# Search over biaxial strain in the (110) plane for a target mean nearest-neighbour distance of ZrHfAs3Se (P4mm)

This search looks for the biaxial strain in the (110) plane at which ZrHfAs3Se (P4mm) reaches a mean nearest-neighbour distance of 2.7785 Å, within 0.0010 Å. I ran the calculations with PET-OMat-S in UPET. Only the settings 0, +1, +2 and +3 % are open to me for calculations.

At +1 %, the first result was 2.7880 Å.

With the value too high and only one run done, I chose +2 % as a probe. It gave 2.7779 Å.

The result lies within the tolerance of the target, so no further runs are needed.

Interpolating between the runs, exactly 2.7785 Å would be reached at about +1.94 %.